Finding a crystal with a set density among crystals of space group P2_1/m that contain oxygen

This search asks which of 12 crystals of space group P2_1/m that contain oxygen has a density of 5.78 g/cm³, within 0.10 g/cm³. We calculate the density with LDA in CP2K, one candidate at a time.

We already know the mean atomic mass of every candidate, as the following table shows.

| candidate | mean atomic mass (u) |
|---|---|
| MoO3 | 36 |
| In4O3 | 72 |
| Y2O3 | 45 |
| Cd3SO6 | 47 |
| Al4O3 | 22 |
| ZrTiO4 | 34 |
| CdSnO2 | 66 |
| Ga4O3 | 47 |
| V2O5 | 26 |
| GeSnO4 | 43 |
| Ca3SO6 | 25 |
| ZnSnO2 | 54 |

Earlier results for crystals of space group P2_1/m that contain oxygen show that those with a higher mean atomic mass mostly have a higher density. This guides the choice among the candidates.

1. MoO3 comes first and gives a density of 5.04 g/cm³.
2. To raise the value, the next candidate is Y2O3, with a higher mean atomic mass of 45 u. It gives 5.76 g/cm³.

This crystal meets the target, and the search ends.